At which biaxial strain in the (110) plane does the in-plane stress of Cs2LiYCl6 (Fm-3m) reach -0.19 GPa, within 0.04 GPa? I answer this question with calculations using PBE in VASP. The available data are limited to the settings -1, -0.5, +0.5 and +1 %.

The first run, at -1 %, gives -0.39 GPa. The value so far is too low. Since more stretching needs more tensile stress, I move to +0.5 %, which gives 0.18 GPa. The straight line through the previous two results meets the target near -0.47 %. I chose -0.5 % as the closest setting and obtained -0.19 GPa. This lies within the tolerance of the target, so I end the search here, after three runs.